Candidates are drawn from 14 crystals that contain magnesium, and for each in turn the electronic permittivity is calculated with r2SCAN in the unnamed plane-wave code. The aim is a value of 3.84, within 0.10.

The following table gives, for each candidate, the band gap as found in earlier calculations.

```
candidate          structure  band gap (eV)
Ca2MgTe3                  Cc            3.2
Mg2InAgS4              I-42m            2.2
LaMg2TaO6               C2/m            3.7
Mg2SiSnN4                I-4            2.6
CsMgBr3             P6_3/mmc            4.9
Mg5CdTe6                P31m            2.7
MgS2                    R-3m            1.4
MgF2                P4_2/mnm            8.1
SrMgC4                  Cmmm            2.3
MgSe                P4_2/mnm            3.3
Mg4SiSnO8              F-43m            4.0
Mg2AlAgTe4             I-42m            2.3
Mg6Se5S                P-62m            3.2
MgTiO3      cubic perovskite            2.5
```

In earlier results for crystals that contain magnesium, those with a larger band gap have mostly shown a lower electronic permittivity. The search makes use of this.

For Mg6Se5S, the first candidate, the electronic permittivity comes out at 5.66. With the result above the target, CsMgBr3 follows, having a band gap of 4.9 eV, which is larger. Its result is 2.92. The straight line through the two most recent results meets the target at a band gap of about 4.3 eV. Nearest of the rest is Mg4SiSnO8, at 4.0 eV, with a result of 3.16. The value lies below the target, so MgSe, whose band gap of 3.3 eV is smaller, is calculated next, giving 4.07. From the last two results, a linear estimate suggests a band gap of about 3.5 eV. The remaining candidate nearest to this is LaMg2TaO6 (3.7 eV), giving 3.87. That result is within the tolerance, and this crystal is therefore the one sought.